A crystal with a formation energy of -0.3682 eV/atom, within 0.0300 eV/atom, was searched for among 17 crystals that contain zinc. To this end, the formation energy was computed with VASP, using PBEsol, for one candidate at a time. The mean nearest-neighbour distance of each candidate, as known from earlier calculations, is listed in the following table.

| candidate | mean nearest-neighbour distance (Å) |
|---|---|
| NaZnO4 (P2/m) | 1.67 |
| ZnHg2Te2Se (Imm2) | 2.66 |
| CaZn2As2 (P-3m1) | 2.60 |
| MgZnCd2Te4 (P3m1) | 2.74 |
| ZnCoO2 (Cm) | 1.95 |
| Zn6HgPbS8 (P3m1) | 2.38 |
| LaZnPd2 (P6_3/mmc) | 2.72 |
| ZnHg2PbS4 (R3m) | 2.50 |
| MgZnCd2TeSe3 (P1) | 2.54 |
| MgZn2S3 (R3m) | 2.34 |
| Zn3Te2Se (P-3m1) | 2.74 |
| MgZnW2N4 (Imm2) | 2.13 |
| HfTiZnPd (P4mm) | 2.73 |
| LaVZn2 (P4/mmm) | 2.73 |
| ZnNi (CsCl type) | 2.46 |
| Zr2ZnPd (Heusler) | 2.87 |
| TiZnGaIr (F-43m) | 2.64 |

For crystals that contain zinc, earlier results indicate that the formation energy is mostly higher when the mean nearest-neighbour distance is larger. This relation was applied in selecting the candidates.

1. A value of -0.4742 eV/atom was obtained for the first candidate, MgZnCd2Te4.
2. This result is too low, so a crystal with a larger mean nearest-neighbour distance was chosen next: Zr2ZnPd, whose mean nearest-neighbour distance is 2.87 Å. It gave -0.3750 eV/atom.

This crystal is therefore the one that was sought, and the search was ended.